**Matching a wanted minimum direct gap within a set of crystals that contain chlorine**

Using PBE0@PBE in GPAW, we calculate the minimum direct gap of 10 crystals that contain chlorine one by one until a value of 4.4 eV, within 0.2 eV, turns up. The crystal structures had been relaxed with PBE+D3(BJ) before these calculations.

For each candidate, the mean atomic mass is known in advance:

<table>
<tr><th>candidate</th><th>mean atomic mass (u)</th></tr>
<tr><td>ZrNCl (Pmmn)</td><td>47</td></tr>
<tr><td>Mg2ZnCl6 (C2/m)</td><td>36</td></tr>
<tr><td>CdCl2 (CdI2 type)</td><td>61</td></tr>
<tr><td>LiBiBr2Cl2 (Cmmm)</td><td>74</td></tr>
<tr><td>MgCl2 (CdI2 type)</td><td>32</td></tr>
<tr><td>SnCl4 (P2/c)</td><td>52</td></tr>
<tr><td>NaAuICl (Pmm2)</td><td>96</td></tr>
<tr><td>BiSCl (Pnma)</td><td>92</td></tr>
<tr><td>ZrCl4 (P2/c)</td><td>47</td></tr>
<tr><td>In2BrClO2 (Pmm2)</td><td>63</td></tr>
</table>

For crystals that contain chlorine, earlier results show that the minimum direct gap is mostly smaller where the mean atomic mass is higher. We let this guide the search. The first candidate is Mg2ZnCl6, with a minimum direct gap of 7.0 eV. The last value is too high. A higher mean atomic mass points to LiBiBr2Cl2, at 74 u, which gives 4.5 eV. The result is close enough to 4.4 eV, so we have found the crystal we were after.